Calculations with rev-vdW-DF2 in CP2K were used to find the biaxial strain in the (001) plane at which the in-plane stress of Si5GeC4 (I-4) came to -1.850 GPa, to within 0.300 GPa. Runs were available for -1, -0.5, +0.5 and +1 %, and only for these.

A first run was made at +0.5 %. It gave 1.653 GPa.

The value so far was too high. Because more stretching needs more tensile stress, the next run used -1 %, which gave -3.486 GPa.

A straight line through the last two runs reached the target at about -0.52 %. The nearest available setting was -0.5 %, which gave -1.713 GPa.

The result lay within the tolerance of the target, so no further runs were made.